Choice of strain along [100] under uniaxial stress for a required density in Sc5In2N7 (Immm)

Task: find the strain along [100] under uniaxial stress at which the density of Sc5In2N7 (Immm) reaches 5.702 g/cm³, within 0.004 g/cm³. Calculations use PET-OMAD-S in UPET. Runs are possible at -2.4, -1.6, -0.8 and 0 % only.

The first run is at 0 %. It gives 5.674 g/cm³.

It is known that stretching a crystal usually lowers its density. The value is too low, so -0.8 % is the next setting. It gives 5.700 g/cm³.

That meets the target of 5.702 g/cm³ within the tolerance. No further runs are needed.